The strain normal to the plane of MoSiGe (Cmcm) depends on the biaxial strain in the (010) plane, and PET-MAD-S 1.6 runs in UPET are used to find where it reaches 0.383 %, within 0.060 %. Only the settings -2, -1, +1 and +2 % are supported for runs.

The initial run is made at +2 % and gives -0.339 %.

The current value is too low. Since a crystal that is stretched in a plane usually gets thinner across it, the next run uses -1 %, which gives 0.365 %. This is within the tolerance of the target, and the search ends after two runs.